## Log: in-plane stress of InSe (P-6m2) as a function of biaxial strain in the (0001) plane

I am searching for the biaxial strain in the (0001) plane that brings the in-plane stress of InSe (P-6m2) to 0.44 GPa, within 0.05 GPa. Each run is a CHGNet 0.3.0+D3(BJ) calculation in the chgnet package. I can only run the calculations at -2, -1, +1 and +2 %.

Run 1 at +1 %: 0.35 GPa. So far the result is too low. I know that more stretching needs more tensile stress, so the next setting to try was +2 %. It gave 0.59 GPa. I found no setting that works. Between the adjacent settings +1 % and +2 % the result passes through 0.44 GPa, but neither run is within tolerance. The nearer one is +1 % at 0.35 GPa. Drawing a straight line between the two results, I would expect the target at roughly +1.4 %.